A survey of crystals of space group Imm2 in pursuit of a target minimum optical phonon frequency

Which of 11 crystals of space group Imm2 has a minimum optical phonon frequency of 252.6 cm⁻¹, within 7.0 cm⁻¹? The minimum optical phonon frequency is calculated with PET-OMat-S in UPET 0.3.1, one candidate at a time. For each candidate, the bulk modulus is already known from previous calculations:

```
candidate	bulk modulus (GPa)
Ge2Sn5C3	75.32
VZnNi	161.16
ScGaInN3	137.10
TiTaN2	297.95
Nb3CrN4	289.20
SiGe9	58.02
AlIn4AsN4	104.89
HfVN2	265.98
Al5As3P2	72.54
Ga5AsP3N	81.96
Al3Sb2As	53.57
```

Among crystals of space group Imm2, previous calculations indicate that a higher bulk modulus usually goes with a higher minimum optical phonon frequency. This trend informs which candidate to examine next. The first calculation, for Al5As3P2, yields 78.8 cm⁻¹. Since the value is too low, the next candidate should have a higher bulk modulus. TiTaN2, with 297.95 GPa, gives 248.0 cm⁻¹. This crystal is therefore the one sought, and the search ends here.